Which of the 10 crystals that contain magnesium has a bulk modulus of 59.38 GPa, within 5.00 GPa, is found by calculating candidates in turn with MACE-MPA-0 in MACE 0.3.16. Earlier calculations give the mean nearest-neighbour distance for each candidate, as listed below.

```
candidate	mean nearest-neighbour distance (Å)
MgZn5O6 (P31m)	1.9967
Mg2SeS (P-4m2)	2.5286
MgO (zinc blende)	1.9934
Mg6ZnSe7 (R-3m)	2.7317
Mg6Si2SO (C2/m)	2.3331
Mg2Si (antifluorite)	2.7466
BaSrMg4Bi4 (P-3m1)	3.0758
Mg2TaSb3O12 (Cmm2)	2.0096
CaMgCr4O8 (F-43m)	2.0316
MgRu2 (cubic Laves)	2.7203
```

Earlier results for crystals that contain magnesium show that those with a larger mean nearest-neighbour distance mostly have a lower bulk modulus. This guides the choice of the next candidate.

1. First candidate: Mg2Si, with 49.68 GPa.
2. The last result is too low, so the next candidate has a smaller mean nearest-neighbour distance: Mg6ZnSe7, with 2.7317 Å. It gives 62.60 GPa.

This is the crystal that was looked for. The search took two runs.